**Density across crystals of space group Pm-3m: search for a target value**

Among 8 crystals of space group Pm-3m, we look for one whose density equals 12.4 g/cm³, within 0.2 g/cm³, calculating one candidate after another with PET-OMat-S in UPET. The table below lists the known mean atomic mass for every candidate.

| candidate | mean atomic mass (u) |
|---|---|
| CdSn3O4 | 66.6 |
| ScSi4Sn3 | 64.2 |
| Zr3TaC4 | 62.8 |
| AlFe3Si | 44.5 |
| NaLi3Cl4 | 23.2 |
| Ca3CS | 32.9 |
| Ta3VC4 | 80.2 |
| Fe3NiO4 | 36.3 |

The search draws on earlier results for crystals of space group Pm-3m, which show that a higher mean atomic mass mostly comes with a higher density. A calculation on Fe3NiO4 opens the search and returns 5.8 g/cm³. This is too low, so the next candidate has a higher mean atomic mass: Ta3VC4, at 80.2 u. It gives 12.3 g/cm³. This crystal is the one the search looks for, so the search ends here.